Question: which of 13 crystals of space group P3m1 has an effective hole mass of 1.3 mₑ, within 0.1 mₑ? The effective hole mass is calculated with PBE in VASP, one candidate at a time.

Known band gap, taken from earlier calculations, per candidate:

```
candidate      band gap (eV)
Ge8Sn4Te8Se3S            0.5
CaZn3Cd2O6               0.5
Zn3Te2Se                 0.5
Zn8Te3SeS4               0.5
In2Ag4BrCl5              1.5
Tl9SbAs2S9               1.4
HfTiSi2C4                1.0
Mg6TeSe2S3               1.4
GeSn2Te2Se               0.4
BeCd3Te2Se2              0.4
B3P2N                    0.5
YScAl2O6                 3.0
MnCd2SeS2                0.4
```

Among crystals of space group P3m1, those with a larger band gap mostly have a larger effective hole mass. The search uses this. First candidate: B3P2N, with 0.4 mₑ. Too low. Next is a crystal with a larger band gap, In2Ag4BrCl5 at 1.5 eV. Result: 1.1 mₑ. Too low, so the search moves to a larger band gap. YScAl2O6 has 3.0 eV and gives 1.3 mₑ. This is the one that was looked for, with the target of 1.3 mₑ met.